Out of 9 crystals of space group Pm-3m, I looked for one with a volume per atom of 34.63 Å³, within 0.90 Å³. Each candidate was calculated in turn using PBE in Quantum ESPRESSO. Below is a table of the candidates with their mean atomic mass, which is already known.

\begin{tabular}{lr}
\hline
candidate & mean atomic mass (u) \\
\hline
Mn3GaC & 49 \\
AlIn3N4 & 53 \\
Nb4CN3 & 53 \\
Fe3PdN & 58 \\
SnPb3Te4 & 156 \\
La3InSi & 112 \\
SbO & 69 \\
Hf3NbC4 & 85 \\
Cr3CuC & 46 \\
\hline
\end{tabular}

The choice of candidates was guided by earlier results for crystals of space group Pm-3m, in which a higher mean atomic mass is mostly accompanied by a larger volume per atom. The search started with Mn3GaC, giving a volume per atom of 11.03 Å³. The result falls short of the target, so SnPb3Te4 was chosen for its higher mean atomic mass (156 u). It gives 34.75 Å³. This is within the tolerance, so this crystal is the one that was being looked for.